The aim is to identify, among 12 crystals of space group P6/mmm, a crystal whose mean nearest-neighbour distance is 2.0440 Å within 0.0300 Å. Candidates are calculated sequentially with MACE-MPA-0, using MACE 0.3.16. The candidates and their known mean atomic mass are listed below.

```
candidate  mean atomic mass (u)
ErP2                         76
CaZn5                        61
TlPb2                       206
CoAgRu2                      92
TaMo2B6                      49
YCo5                         64
GaRh3Ge2                     87
ZrFe6Si6                     46
BaPt5                       185
ZrCo6Si6                     47
ScB2                         22
CaZn2                        57
```

The selection relies on a trend seen in earlier results for crystals of space group P6/mmm: a higher mean atomic mass mostly accompanies a larger mean nearest-neighbour distance.

TlPb2 is calculated first. Its mean nearest-neighbour distance is 3.3359 Å. This is above the target, so a crystal with a lower mean atomic mass is taken next: ScB2, with a mean atomic mass of 22 u. It gives 2.0488 Å. With this result the target of 2.0440 Å is met within the tolerance, and the search among the crystals ends here.